We searched 10 crystals that contain cobalt for one with a degree of spin polarisation near the Fermi level of 57 %, within 2 %. Each candidate was calculated in turn with r2SCAN-L in VASP 6.6.1. We took the structures from earlier relaxations with PBEsol. Below, the candidates are listed with their known mean atomic mass.

```
candidate         mean atomic mass (u)
CoNi2 (P-3m1)                       59
FeCoPdPt (Pmmm)                    104
CoNi5 (C2/m)                        59
CoPdPtRu (Pmmm)                    115
In2Fe4Co (R-3m)                     73
CoNi4 (C2/m)                        59
FeCo2Pt (P4/mmm)                    92
Co3Ni2 (P-3m1)                      59
CoCuPdPt (Pmmm)                    106
CoAg (R-3m)                         83
```

We guided the choice by a trend seen in earlier results for crystals that contain cobalt. Those with a higher mean atomic mass mostly show a lower degree of spin polarisation near the Fermi level.

The first calculation, for CoNi2, gives 74 %.

The result exceeds the target. CoAg, with its higher mean atomic mass of 83 u, gives 57 %.

Its value matches 57 % within the tolerance, so this crystal is the one we looked for.